Among 10 crystals of space group Pmma, the question is which has a maximum atomic spin moment of 6.8 μB, within 0.2 μB. To answer it, candidates are calculated in turn with PBE+U in VASP 6.6.1.

Previous calculations provide the volume per atom of each candidate. They are listed in the table below.

| candidate | volume per atom (Å³) |
|---|---|
| V2AgO4 | 14.4 |
| KScV2F10 | 13.7 |
| Gd2Pd3Ge2 | 20.4 |
| SrLuNi2O5 | 12.1 |
| CsSc2CrF10 | 15.0 |
| BaLaFe2O5 | 14.2 |
| RbScCo2F10 | 13.5 |
| CsV3F10 | 14.2 |
| RbCr3F10 | 13.4 |
| GdAl3GaCo | 17.2 |

Within crystals of space group Pmma, the maximum atomic spin moment has mostly been larger where the volume per atom is larger, according to earlier results. This rule, limited to crystals of space group Pmma, steers the choice of candidates. The first calculation, for RbScCo2F10, gives a maximum atomic spin moment of 3.2 μB. Since the result lies below the target, we turn to a crystal with a larger volume per atom. This is GdAl3GaCo, at 17.2 Å³, and it gives 6.9 μB. That is within the tolerance of the target, and this crystal is the one we wanted.